**Tuning the effective hole mass of Sc2Se3 (Pnma) by biaxial strain in the (100) plane**

Exercise: at which biaxial strain in the (100) plane does the effective hole mass of Sc2Se3 (Pnma) reach 0.603 mₑ, within 0.007 mₑ? We answer this with r2SCAN calculations in VASP. Consider only -2, -1, 0, +1 and +2 %, since runs at any other setting are not possible here.

A first calculation at 0 % gives 0.526 mₑ. The result falls short of the target. With only one run the direction is unknown, so we calculate at -2 % as well and obtain 0.608 mₑ. This meets the target of 0.603 mₑ within the tolerance. The search ends after two runs. The exact value 0.603 mₑ corresponds, by interpolation between runs, to about -1.88 %.